Here we search 14 crystals of space group C2/m that contain cobalt for a minimum optical phonon frequency of 118 cm⁻¹, allowing 3 cm⁻¹. The calculations use EAM in LAMMPS and treat one candidate at a time. From earlier calculations, the volume per atom of each candidate is already known. The values are listed below.

| candidate | volume per atom (Å³) |
|---|---|
| Al6Co | 14.95 |
| FeCo3 | 11.21 |
| CoNi6Pt7 | 12.65 |
| Co2Ni3Cu | 11.12 |
| Fe3CoNi2 | 11.36 |
| Co3Pt2 | 12.46 |
| Fe2CoNi4Pd | 11.73 |
| CoCu2Ag | 13.33 |
| Ta3AlCo8 | 12.65 |
| FeCo2Pd | 12.15 |
| Co2NiPt3 | 12.83 |
| Co2NiPt | 11.73 |
| CoCu5 | 11.71 |
| Fe3Co2Pd5 | 13.26 |

To choose among the candidates, we use a trend seen in earlier results for crystals of space group C2/m that contain cobalt: those with a larger volume per atom mostly show a lower minimum optical phonon frequency. The first candidate is CoCu2Ag, and its minimum optical phonon frequency comes out as 87 cm⁻¹. This is too low, so we turn to a crystal with a smaller volume per atom: Co3Pt2, whose volume per atom is 12.46 Å³. It gives 101 cm⁻¹. From a linear estimate based on the last two runs, the target should lie at a volume per atom near 11.40 Å³. The closest candidate left is Fe3CoNi2, with 11.36 Å³. Its result is 75 cm⁻¹. Against our rule of thumb, Fe3CoNi2 takes us away from the target. Other factors besides the volume per atom must matter, and we proceed with the search. Since the value is too low, the next candidate should have a smaller volume per atom. We take Co2Ni3Cu, with 11.12 Å³, which gives 160 cm⁻¹. The last two results give a linear estimate. The target should lie at a volume per atom of about 11.24 Å³. Among those left, FeCo3 is closest at 11.21 Å³. It yields 120 cm⁻¹. The result lies within the tolerance, which makes this the crystal sought. No further candidates need to be checked.